## Looking through sheets that contain magnesium for a target value of energy above the bulk

Goal: among 10 sheets that contain magnesium, find one with an energy above the bulk of 0.19 J/m² (tolerance 0.01 J/m²). Each candidate is calculated separately in MACE 0.3.16 at the MACE-MPA-0+D3(BJ) level.

Each candidate already has a calculated mean nearest-neighbour distance. These are:

```
candidate          form  mean nearest-neighbour distance (Å)
MgI2           2 layers                                 2.92
Mg4I5Br3   single layer                                 2.79
MgPbO2         4 layers                                 2.10
MgCdCl4    single layer                                 2.55
MgSn5O6    single layer                                 2.13
Mg2ZnCl6   single layer                                 2.49
MgSn3O4    single layer                                 2.10
MgCl2          4 layers                                 2.51
MgIn2Se4       2 layers                                 2.58
CaMg2I6    single layer                                 2.95
```

Guide for the choice: in earlier results for sheets that contain magnesium, a larger mean nearest-neighbour distance mostly comes with a lower energy above the bulk.

Run 1 is MgI2. Result: 0.22 J/m².

Since the value is too high, a crystal with a larger mean nearest-neighbour distance is chosen next. This is CaMg2I6, with 2.95 Å, and it gives 0.19 J/m².

Search ends at CaMg2I6, which gives 0.19 J/m².